**Finding the pressure that gives Si7Sn3C2 (P3m1) a chosen volume per atom**

This section searches for the pressure that gives Si7Sn3C2 (P3m1) a volume per atom of 21.14 Å³, within 0.10 Å³, using PBE in CP2K 2026.2. The available settings are 0, 2, 4, 6 and 8 GPa. Calculations at any other setting cannot be requested.

At 0 GPa, the first calculation gives 21.68 Å³.

The next run uses 2 GPa. It was chosen because the value so far is too high and because pressure lowers the volume per atom. The result is 21.09 Å³. That is close enough to 21.14 Å³ to fall within the tolerance, and the search stops after two runs.